The strain along [11-20] under uniaxial stress needed for a target transverse strain in MgZn2Cd3O6 (P31m)

Goal: find the strain along [11-20] under uniaxial stress that brings the transverse strain of MgZn2Cd3O6 (P31m) to -0.196 %, give or take 0.040 %. Method: r2SCAN+D3(BJ)-ATM, code: the unnamed code. Calculations can be done at -1, -0.5, +0.5 and +1 %, and at no other setting.

We start at -1 % and get 0.361 %. The current result is too high. It helps to recall that a crystal that is stretched in one direction usually shrinks across it. Following that, we moved to -0.5 %, with a result of 0.180 %. From the last two runs, a straight line predicts the target at roughly +0.54 %. The nearest setting on offer is +0.5 %. It yields -0.182 %. That is within the tolerance, so the search ends here.